For AlP (zinc blende), the uniaxial stress is to be brought to -0.699 GPa, within 0.200 GPa, by choosing the strain along [001] under uniaxial stress. Calculations with PBE in GPAW at different settings settle the question. Here the available settings are -2, -1, +1 and +2 %, and results exist for no others.

Starting at +1 %, the result is 0.872 GPa. The result up to now is too high. It is known that more stretching needs more tensile stress, so the setting should be changed in that sense, and we therefore try -2 %, obtaining -1.622 GPa. A straight line through the last two runs reaches the target at about -0.9 %. The nearest available setting is -1 %, which gives -0.831 GPa. The result agrees with -0.699 GPa to within the tolerance, and no further runs are needed.